## Finding a target bulk modulus among crystals with the Heusler structure

Here we search 10 crystals with the Heusler structure for a bulk modulus of 191 GPa, allowing 5 GPa. The calculations use PET-OMat-S in UPET 0.3.1 and treat one candidate at a time.

The following table gives the mean nearest-neighbour distance for each candidate, as obtained in earlier calculations.

| candidate | mean nearest-neighbour distance (Å) |
|---|---|
| CrAlFe2 | 2.4507 |
| TaFeRu2 | 2.6740 |
| Mn2FeSn | 2.6638 |
| CuRh2Sn | 2.6897 |
| AlCuRu2 | 2.5845 |
| In2NiAg | 2.8646 |
| KNa2P | 3.1477 |
| HfV2Si | 2.6776 |
| MnFeRh2 | 2.6259 |
| LiAgPd2 | 2.7212 |

Among crystals with the Heusler structure, a larger mean nearest-neighbour distance has mostly gone together with a lower bulk modulus in earlier results. This helps us decide which candidate to try next. The calculation for LiAgPd2 comes first and gives 96 GPa. Since the value is too low, the next candidate should have a smaller mean nearest-neighbour distance. We take CrAlFe2, with 2.4507 Å, which gives 193 GPa. The result lies within the tolerance, which makes this the crystal sought. No further candidates need to be checked.